The effective electron mass of crystals of three elements and a search for a set value

Which of 13 crystals of three elements has an effective electron mass of 0.398 mₑ, within 0.020 mₑ? The effective electron mass is calculated with PW91 in GPAW 26.7.0, one candidate at a time. Earlier calculations give the band gap of each candidate:

```
candidate                  band gap (eV)
ZnCdTe2 (P-4m2)                     0.73
LaH2F (P6/mmm)                      2.48
BaSnO3 (cubic perovskite)           0.52
GaBP2 (P-4m2)                       0.32
GaAlN2 (R3m)                        2.47
BaSrF4 (R-3m)                       6.60
Mg6As3P (R-3m)                      0.56
Ba2SrO3 (P-3m1)                     2.47
BaLiF3 (cubic perovskite)           6.64
BaZrO3 (cubic perovskite)           3.16
LiCuCl2 (R-3m)                      1.78
CsCdF3 (cubic perovskite)           3.25
SiGeO4 (I-4)                        4.54
```

Guide for the search: in earlier results for crystals of three elements, a larger band gap mostly came with a larger effective electron mass.

First comes BaSnO3, whose effective electron mass is 0.135 mₑ. Below the target: the next choice is GaAlN2, with a larger band gap of 2.47 eV, giving 0.212 mₑ. Too low, so we move to a larger band gap. For CsCdF3, with 3.25 eV, the result is 0.411 mₑ. That meets the tolerance. The search ends here after three runs.